# Searching crystals with the zinc-blende structure for a crystal with a given Fermi velocity

The task is to find which of 8 crystals with the zinc-blende structure has a Fermi velocity of 4.0 ×10⁵ m/s, within 0.2 ×10⁵ m/s. The Fermi velocity is calculated for one candidate at a time with PBEsol in CP2K 2026.2.

The table below collects the volume per atom of all candidates, as obtained in earlier calculations.

```
candidate  volume per atom (Å³)
CuO                      11.278
PtGe                     21.857
TaC                      13.712
RhTe                     25.975
MoC                      12.709
HfN                      14.320
GePb                     32.832
NbS                      20.378
```

The choice of candidate follows a trend from earlier results for crystals with the zinc-blende structure: where the volume per atom is larger, the Fermi velocity is mostly higher as well.

The search starts with HfN, which gives 7.9 ×10⁵ m/s.

To lower the result, the search moves to a smaller volume per atom, choosing CuO (11.278 Å³). Its result is 2.9 ×10⁵ m/s.

A straight line through the last two results puts the target at a volume per atom of about 11.947 Å³. Of the remaining candidates, MoC comes nearest, at 12.709 Å³, and gives 3.8 ×10⁵ m/s.

The result is close enough to the target, and the search stops at this crystal.